# Finding the share of Al replaced by Ga at which Al2Te5 (C2/m) reaches a wanted lattice parameter a

This search targets a lattice parameter a of 13.522 Å (within 0.020 Å) for Al2Te5 (C2/m), varying the share of Al replaced by Ga. All runs use r2SCAN+D3(BJ) in the unnamed code. Runs can be performed at 0, 25, 50, 75 and 100 %, but not at any intermediate setting.

At 25 %, the first result is 13.617 Å. That is above the target. A second run, at 0 %, gives 13.704 Å and shows the direction. Fitting a straight line to the last two runs gives about 52 %. Running at 50 %, the nearest setting, yields 13.536 Å. This lies within the tolerance, which completes the search.